We search among 13 crystals of space group I4/mmm that contain copper for one with an elastic constant C12 of 179.0 GPa. A difference of 8.0 GPa is allowed. Each candidate is calculated in turn with PBEsol in the unnamed plane-wave code.

Earlier calculations give the formation energy of each candidate. The table below lists them.

```
candidate   formation energy (eV/atom)
CuRuW2                          0.2326
AlCu8                          −0.0877
CuPt8                          −0.0450
V3Cu2                           0.0141
CaCu2S2                        −0.9070
Ta2CuRh                        −0.1587
Li4CuF5                        −2.4634
CuPd3                          −0.0499
NiCu2Ru                         0.2861
Al4Co2CuRu                     −0.5447
Ta3Cu2                          0.0345
Cu2PbS2                        −0.2890
Nb3Cu2                          0.0329
```

We choose the next candidate with a rule from earlier results. For crystals of space group I4/mmm that contain copper, the elastic constant C12 is mostly higher when the formation energy is higher.

Our first choice is NiCu2Ru. The calculated elastic constant C12 is 198.4 GPa.

The value is above the target. Next comes Ta3Cu2, whose formation energy is lower at 0.0345 eV/atom. The result is 183.0 GPa.

This is the crystal we want. It took two runs to find it.